This section looks among 12 crystals that contain calcium for one whose density lies within 0.200 g/cm³ of 4.443 g/cm³. Each candidate was calculated in turn with PET-MAD-S 1.6 in UPET 0.3.1.

For all candidates the mean atomic mass is known beforehand, as shown here.

```
candidate	mean atomic mass (u)
Sr2CaMgF8 (I4/mmm)	32.6
CaZn5 (F-43m)	61.2
Ca2SnS4 (Ama2)	46.7
Ca2PCl (P3m1)	36.6
Ca2BiCl (P3m1)	81.1
Ca3Pb (Cu3Au type)	81.9
Ca4NbPS8 (C2/m)	38.6
SrCaCu2P2 (P-3m1)	52.8
Ca2P (R-3m)	37.0
Ca4Si6BC (R3)	29.3
Ca3PCl3 (Pm-3m)	36.8
CaAg4SbP (R3m)	89.2
```

Among crystals that contain calcium, a higher mean atomic mass has mostly gone with a higher density in earlier results. This guided the choice of candidates.

A first calculation for CaZn5 gave 5.968 g/cm³.

With the result too high, a lower mean atomic mass was called for, and Ca4NbPS8 (38.6 u) came next, giving 2.839 g/cm³.

I estimated the required mean atomic mass at about 50.2 u with a straight line through the last two points. SrCaCu2P2, at 52.8 u, was the closest match left and gave 4.503 g/cm³.

Its value matches the target of 4.443 g/cm³ within the tolerance, so this is the crystal I was looking for.